Candidates among crystals that contain cobalt for a required mean nearest-neighbour distance

The task is to find, among 16 crystals that contain cobalt, one whose mean nearest-neighbour distance equals 2.49 Å within 0.02 Å. Each candidate is calculated in turn with Quantum ESPRESSO at the PBEsol level.

For each candidate, the mean atomic mass is available in advance, as shown below.

| candidate | mean atomic mass (u) |
|---|---|
| Ca6Ti2CoNiO12 (R32) | 29 |
| Co2NiCu (R-3m) | 60 |
| TiCo3N (Pm-3m) | 48 |
| V2CoO6 (C2/m) | 29 |
| CoRu (P3m1) | 80 |
| CoNi3Si4 (Pmc2_1) | 43 |
| CoNi2Cu2 (I4/mmm) | 61 |
| CoCu (P4/nmm) | 61 |
| MnCo4Ni3 (P-4m2) | 58 |
| TiCo2NiSi2 (Pmc2_1) | 47 |
| TiCoGe (P31m) | 60 |
| Sr2TiCoO6 (P4/mmm) | 38 |
| Fe2Co2NiPt (Amm2) | 81 |
| TiCoSi (half-Heusler) | 45 |
| FeCo (WC type) | 57 |
| VCo6Si6 (P6/mmm) | 44 |

The choice is guided by earlier results for crystals that contain cobalt, in which the mean nearest-neighbour distance is mostly larger where the mean atomic mass is higher.

A first calculation is made for Co2NiCu, giving 2.45 Å. As the value lies below the target, CoCu is selected, having a higher mean atomic mass of 61 u. It gives 2.43 Å. For CoCu, the rule of thumb fails, as the result departs from the target. Other factors besides the mean atomic mass must play a part, and the search proceeds. As the value lies below the target, CoRu is selected, having a higher mean atomic mass of 80 u. It gives 2.49 Å. The search is ended here, since this crystal is the one sought. It was found after three runs.